Which of 11 point defects in crystals that contain cobalt comes to a defect formation energy of 6.06 eV, give or take 0.10 eV? To find out, r2SCAN calculations in VASP are run for one candidate at a time. Earlier calculations have already provided the maximum shift of a host atom of every candidate, summarised in the table that follows.

| candidate | crystal structure | defect | max. shift of a host atom (Å) |
|---|---|---|---|
| ZrCoBi | half-Heusler | Zr-on-Co antisite, cell of 24 atoms | 0.2 |
| CoSi | P2_13 | B interstitial, cell of 33 atoms | 0.3 |
| Co3NiSi8 | Pm-3m | Ni-on-Si antisite, cell of 24 atoms | 0.0 |
| CaCo2As2 | I4/mmm | As vacancy, cell of 24 atoms | 0.2 |
| CoSbS | P2_13 | S vacancy, cell of 23 atoms | 0.4 |
| Zn2Co3O8 | P6_3mc | Zn-on-Co antisite, cell of 26 atoms | 0.2 |
| Co | fcc | C interstitial, cell of 28 atoms | 0.1 |
| Ta2CoO6 | P4_2/mnm | O vacancy (site 1 of 2), cell of 35 atoms | 0.3 |
| CoNi3 | Cmmm | Ni vacancy (next to 2 Co and 10 Ni), cell of 31 atoms | 0.1 |
| FeCo | CsCl type | Co vacancy, cell of 31 atoms | 0.1 |
| TaCoW2 | F-43m | W vacancy (next to 4 Co and 4 W), cell of 31 atoms | 0.0 |

Among point defects in crystals that contain cobalt, a larger maximum shift of a host atom has generally gone together with a higher defect formation energy in earlier results, which helps to decide which candidate to try.

The crystal the Zr-on-Co antisite in ZrCoBi comes first, and its defect formation energy turns out to be 5.17 eV. That is too low, so a crystal with a larger maximum shift of a host atom is chosen next: the O vacancy in Ta2CoO6, whose maximum shift of a host atom is 0.3 Å. It gives 6.08 eV. The value is close enough to the target of 6.06 eV, so the search ends with this crystal.